Using PBE in CP2K, I looked for the biaxial strain in the (0001) plane at which the band gap of MgZn4S5 (R3m) equals 2.18 eV to within 0.02 eV. Before these calculations, I had relaxed the crystal structures with LDA. I could only run the calculations at 0, +1, +2 and +3 %, so the answer has to come from those settings.

My first run, at 0 %, gives 2.36 eV.
At the edge of the available range, the first setting gives a value above the target. The search is thus restricted to one side. Setting +1 % is tried next and yields 2.29 eV.
By a straight line through the last two points, the target should lie around +2.6 %. At +3 %, the nearest setting, the result is 2.05 eV.
Drawing a straight line through the last two results, I expect the target near +1.9 %. I ran the closest available setting, +2 %, and got 2.17 eV.
That is close enough to the target of 2.18 eV, so the search ends after four runs.